### Finding the pressure at which FeS2 (Pnnm) has a given lattice parameter c

The task is to find the pressure at which FeS2 (Pnnm) has a lattice parameter c of 3.27 Å. A deviation of 0.01 Å is allowed. Each run is a calculation with PBEsol, done in VASP 6.6.1. Calculations are available only at 0, 5, 10 and 15 GPa.

Start with 0 GPa. The calculation returns 3.35 Å. The value so far is too high. We know that pressure usually shortens the lattice parameters. So the next setting is 10 GPa, on the side this points to. It gives 3.29 Å.

A linear estimate from the last two runs gives about 13.3 GPa. The nearest available setting is 15 GPa. There we get 3.27 Å. This meets the target of 3.27 Å within the tolerance. The search took three runs.